Calculations with r2SCAN in VASP were used to find at which share of Cl replaced by Br the lattice parameter a of Cs2SnCl6 (Fm-3m) came to 10.590 Å, within 0.070 Å. The calculations could be set up only at the following settings: 0, 66.7, 83.3 and 100 %.

The first calculation was done at 100 % and gave 10.979 Å. Starting from an extreme setting gave a value that was too high. With every remaining setting on one side, 83.3 % was tried next, and the result was 10.906 Å. A straight line through the last two runs reached the target at about 11 %. The nearest available setting was 0 %, which gave 10.457 Å. The target lay between the results at 0 % and 83.3 %, so the next run was at 66.7 %, between them. It gave 10.822 Å. The search closed with no setting inside the tolerance. The results for 0 % and 66.7 %, two neighbouring settings, lay on either side of 10.590 Å. Of these, 0 % was closer, giving 10.457 Å. A linear estimate put the target at roughly 24 %.

The table below gives the full list of runs described above, ordered as they were made.

| share replaced (%) | a (Å) |
|---|---|
| 100 | 10.979 |
| 83.3 | 10.906 |
| 0 | 10.457 |
| 66.7 | 10.822 |